## Finding the strain along [11-20] under uniaxial stress at which Si3Sn (P3m1) reaches a target volume per atom

This section seeks the strain along [11-20] under uniaxial stress that brings the volume per atom of Si3Sn (P3m1) to 22.69 Å³, within 0.02 Å³. The calculations are done with LDA in VASP 6.6.1. Only the settings -1.6, -0.8, 0, +0.8 and +1.6 % were available for the runs.

With 0 % as the first setting, the result is 22.89 Å³. It is known that stretching a crystal usually gives it more volume. With the present value too high, the next run therefore uses -0.8 %, which yields 22.80 Å³.

From a straight line through the last two points, about -1.78 % should reach the target. Running at the nearest setting, -1.6 %, gives 22.69 Å³. This is within the tolerance, so the search ends here.